We search 10 films with (10-11) faces that contain oxygen for an electron affinity of 2.91 eV, allowing 0.10 eV. The candidates are calculated one after another with PBEsol, using the unnamed plane-wave code.

The table below lists the band gap of every candidate, taken from earlier calculations.

```
candidate,crystal structure,film,band gap (eV)
TiO2(10-11),P6_222,7.8 Å,3.46
CaSnO3(10-11),R-3,18.2 Å,2.17
CdTiO3(10-11),R-3,8.7 Å,2.69
GeO2(10-11),P3_121,10.3 Å,0.82
SrTa2O6(10-11),P-31m,10.4 Å,4.31
TiZnO3(10-11),R-3,16.7 Å,2.82
In2O3(10-11),R-3c,9.1 Å,0.96
MgGeO3(10-11),R-3,4.1 Å,2.82
Ag6TeO6(10-11),R-3,10.0 Å,0.24
ZrGe2O6(10-11),P-31m,12.4 Å,3.19
```

For films with (10-11) faces that contain oxygen, earlier results show that band gap and electron affinity mostly move in opposite directions: a larger band gap usually means a smaller electron affinity. The choice follows from this. First, ZrGe2O6(10-11) is calculated. The result is 3.92 eV. This is too high, so the next candidate should have a larger band gap: SrTa2O6(10-11), with 4.31 eV. It gives 2.87 eV. This crystal meets the target of 2.91 eV within the tolerance, so it is the one we wanted.